In this exercise we search among 10 crystals that contain magnesium for one whose band gap is 2.34 eV within 0.20 eV. Each candidate is calculated in turn with LAK in VASP 6.6.1. The crystal structures used here had been relaxed beforehand with another method, PBE. For each candidate we already know the mean atomic mass, as shown in the following table.

| candidate | structure | mean atomic mass (u) |
|---|---|---|
| BaSrMgWO6 | F-43m | 52.9 |
| MgNb2Se6 | P4_2/mnm | 76.0 |
| SrMg2Sb2 | P-3m1 | 76.0 |
| YMgInAu | F-43m | 106.3 |
| MgCoF4 | Cmmm | 26.5 |
| Mg2HfGeO6 | R3 | 39.6 |
| MgSiO3 | C2/c | 20.1 |
| MgPtO2 | R-3m | 62.8 |
| MgHg3Pb2S6 | P4/mmm | 102.7 |
| MgMn5Ir2 | Amm2 | 85.4 |

Earlier results for crystals that contain magnesium show that mean atomic mass and band gap mostly move in opposite directions, so that a higher mean atomic mass tends to go with a smaller value of band gap. We use this to guide the choice among the candidates.

First we calculate MgHg3Pb2S6 and obtain a band gap of 0.00 eV.

This is too low, so we turn to a crystal with a lower mean atomic mass: MgPtO2, whose mean atomic mass is 62.8 u. It gives 0.00 eV.

That falls short, so we pick a candidate with a lower mean atomic mass, namely MgSiO3 (20.1 u), which yields 5.33 eV.

A linear estimate from the last two points places the target at a mean atomic mass of roughly 44.1 u. We therefore take Mg2HfGeO6 (39.6 u), the nearest of those left, and obtain 4.65 eV.

The value lies above the target, so the next candidate should have a higher mean atomic mass. We take BaSrMgWO6, with 52.9 u, and obtain 3.39 eV.

We now check whether any candidate remains worth computing. The results collected so far, interpreted through the rule that guided the search, indicate that the wanted crystal has a mean atomic mass between 52.9 u and 62.8 u. Among the untried candidates there is none with a mean atomic mass in that range, so the search for 2.34 eV ends here after five runs. The closest value we reached was 3.39 eV, belonging to BaSrMgWO6.